**Finding a desired Debye temperature among crystals that contain aluminium**

Target: a Debye temperature of 371.31 K, within 5.00 K. Candidates: 14 crystals that contain aluminium. Method: GFN1-xTB in tblite 0.8.0, one candidate per run. The mean atomic mass is known for every candidate. It is listed below.

```
candidate    structure  mean atomic mass (u)
Al4As3P             Cm                 45.46
Al3AsP2          I-4m2                 36.30
Al5GaAs5P         Pmm2                 50.85
Al2Ga2AsP3        Amm2                 45.16
AlGa2In3P6          Cm                 58.06
AlIn4P5            R3m                 64.11
Al4As3P           Amm2                 45.46
AlGaIn3P5       C222_1                 59.60
Al5As3P2           R3m                 42.16
Al7As3P4           R3m                 38.40
GaAlAs2           P3m1                 61.64
Al6GaBP8            P1                 30.64
Al5InP6             Cm                 36.30
Al3Ga3As4P2         P1                 54.31
```

The choice follows a trend from earlier results for crystals that contain aluminium: where the mean atomic mass is higher, the Debye temperature is mostly lower. For AlGaIn3P5, the first candidate, the Debye temperature is 311.48 K. Since the value is too low, we try Al4As3P (Cm). Its mean atomic mass of 45.46 u is lower. The result is 351.72 K. A linear estimate from the last two results points to a mean atomic mass near 38.58 u. The closest remaining candidate is Al7As3P4 (38.40 u). Its result is 403.93 K. By a straight line through the last two points, the target lies near a mean atomic mass of 42.81 u. We take Al5As3P2, with 42.16 u, and obtain 374.65 K. The tolerance is met. The search is complete after four runs.